The question addressed here is which biaxial strain in the (111) plane yields a volume per atom of 14.3 Å³ for Li2InNi (F-43m), within 0.1 Å³. It is answered by LDA calculations in SIESTA. Only the settings -2.4, -1.2, 0, +1.2 and +2.4 % could be sampled in the runs.

The initial run is performed at 0 % and gives 13.7 Å³.

Because stretching a crystal usually gives it more volume, and the current value is too low, the search was moved to +1.2 %. There, 14.0 Å³ was obtained.

The last two runs define a straight line that meets the target near +2.4 %. The closest setting that can be used is +2.4 %, which gives 14.3 Å³.

The result therefore agrees with the target of 14.3 Å³ within the tolerance, so no further runs were made. In total, three runs were required.